# Finding the biaxial strain in the (0001) plane that gives B3Sb2P (P3m1) a target band gap

At which biaxial strain in the (0001) plane does the band gap of B3Sb2P (P3m1) reach 0.52 eV, within 0.01 eV? I answer this with LDA calculations in PySCF 2.15.1. All structures come from an earlier relaxation with PBEsol. Only the settings -1, 0, +1 and +2 % can be calculated here.

Starting at +2 %, I get 0.63 eV.

At the extreme setting used first, the computed value is too high. The remaining settings lie on a single side, and 0 % is taken next. It gives 0.52 eV.

That is close enough to the target of 0.52 eV, and the search ends here.